## A target bulk modulus among crystals of two elements

Candidates: 12 crystals of two elements. Target bulk modulus: 93.0 GPa, within 2.0 GPa. Method: RPBE+D3 in GPAW, one candidate at a time.

Earlier calculations give the volume per atom of each candidate:

| candidate | structure | volume per atom (Å³) |
|---|---|---|
| GaAs | zinc blende | 23.6 |
| InP | wurtzite | 26.1 |
| GaSb | zinc blende | 29.6 |
| CdTe | wurtzite | 35.3 |
| AlAs | wurtzite | 23.2 |
| InSb | zinc blende | 35.6 |
| GaN | zinc blende | 12.1 |
| AlSb | zinc blende | 29.6 |
| InSb | wurtzite | 35.6 |
| GaAs | wurtzite | 23.6 |
| GaP | rock salt | 17.2 |
| AlAs | zinc blende | 23.2 |

Earlier results for crystals of two elements show a trend. Those with a larger volume per atom mostly have a lower bulk modulus. This guides the choice.

The opening candidate, GaN, yields 180.3 GPa. That is too high. The next candidate has a larger volume per atom: GaSb, at 29.6 Å³. It gives 48.1 GPa. The result is too low. Next is AlAs (wurtzite), with a smaller volume per atom (23.2 Å³). It gives 71.3 GPa. By a linear estimate, the target lies near a volume per atom of 17.2 Å³. The next candidate is GaP (17.2 Å³), the closest left. It gives 92.2 GPa. This is the crystal sought. The search ends after four runs.